## Dependence of the mean nearest-neighbour distance of BaCaZr2O6 (P4/mmm) on pressure

This section determines, by PET-OMat-S calculations in UPET, the pressure for which the mean nearest-neighbour distance of BaCaZr2O6 (P4/mmm) is 2.250 Å, within 0.002 Å. The admissible settings for a run are limited to 0, 2, 4 and 8 GPa.

A first calculation at 8 GPa gives a value of 2.214 Å. At this stage the result was too low. It is known that pressure usually brings the atoms closer together. Accordingly, the search moved to 2 GPa, where the calculated value was 2.240 Å. A straight line through the last two runs reaches the target at about -0.3 GPa. The nearest available setting, 0 GPa, gives 2.249 Å. This satisfies the tolerance. In total the search comprised three runs.

All calculations described above are summarized below in chronological order.

```
pressure (GPa)	mean nearest-neighbour distance (Å)
8	2.214
2	2.240
0	2.249
```